Calculations with PBEsol in VASP are used to find, among 11 crystals of four elements, one with an elastic constant C12 of 21.52 GPa within 4.00 GPa. Each calculation treats a single candidate. For each candidate, the table below gives the mean nearest-neighbour distance obtained in previous calculations.

| candidate | mean nearest-neighbour distance (Å) |
|---|---|
| La2ZrPbO6 (R-3) | 2.19 |
| Y2ScGaN4 (P-42m) | 2.09 |
| Al2InAs2P (I-4m2) | 2.46 |
| RbSr2AsI2 (P-6m2) | 3.32 |
| Zr2HfNbN4 (P-6m2) | 2.23 |
| Zr4AlSiN2 (P-6m2) | 2.41 |
| Cs2AgAsCl6 (P4/mmm) | 2.71 |
| Ba2CuClO2 (R-3m) | 2.29 |
| CsKMgS2 (P-4m2) | 2.86 |
| Al2InSbP2 (I-4m2) | 2.47 |
| BaSrNb2O6 (Fm-3m) | 2.19 |

The selection relies on a trend found earlier for crystals of four elements: a larger mean nearest-neighbour distance mostly accompanies a lower elastic constant C12. The first calculation, for BaSrNb2O6, yields an elastic constant C12 of 100.73 GPa. Since the value is too high, the search moves to a larger mean nearest-neighbour distance and takes CsKMgS2 (2.86 Å), which yields 32.63 GPa. This is too high, so a crystal with a larger mean nearest-neighbour distance is taken next: RbSr2AsI2, with a mean nearest-neighbour distance of 3.32 Å. It gives 18.21 GPa. This crystal is therefore the one sought, and the search ends.